For Ta2O5 (Pbam), the share of Ta replaced by Nb giving a lattice parameter c of 3.588 Å within 0.001 Å is located with PBE calculations in the unnamed plane-wave code. Computations were restricted to 0, 25, 50, 75 and 100 %.

Starting at 0 %, the result is 3.613 Å.

The value from the first run, made at an extreme setting, exceeds the target. The search therefore moves to the settings on one side, starting with 25 %, which gives 3.607 Å.

Right direction, but not far enough. The next run, at 50 %, gives 3.600 Å.

A linear estimate from the last two runs puts the target at about 93 %. The nearest setting available is 100 %, which gives 3.588 Å.

The result matches the target of 3.588 Å within tolerance, and no further runs are needed.